Question: at which share of Ge replaced by Si does the effective electron mass of Ge3Sn3N8 (Imm2) reach 0.155 mₑ, within 0.007 mₑ? Calculations with PBEsol in the unnamed code answer it. Runs are possible only at the following settings: 0, 33.3, 66.7 and 100 %.

A first run at 0 % yields 0.126 mₑ.

Since the first run sat at one end of the range and came out too low, only the settings on the opposite side are left. 66.7 % is next and gives 0.250 mₑ.

The runs at 0 % and 66.7 % bracket the target. A run at 33.3 %, between them, gives 0.156 mₑ.

That is within the tolerance. The search stops here, after three runs.

The runs above, listed in the order in which they were carried out:

```
share replaced (%)  electron mass (mₑ)
0                                0.126
66.7                             0.250
33.3                             0.156
```